The volume per atom of Sc3InB (Pm-3m) depends on the pressure. We look for the setting that gives 20.249 Å³, within 0.100 Å³. Each run uses r2SCAN in VASP. We restrict the search to the settings we can compute, which are 0, 3, 6 and 12 GPa.

We start at 0 GPa. The result is 20.600 Å³.

Our current result is too high. Because pressure lowers the volume per atom, we choose 3 GPa next. That run gives 19.907 Å³.

The search ends without a match. Results for 0 GPa and 3 GPa bracket the target of 20.249 Å³, but both miss the tolerance. We report 3 GPa as the closest, at 19.907 Å³. Linear interpolation puts the target near 1.5 GPa.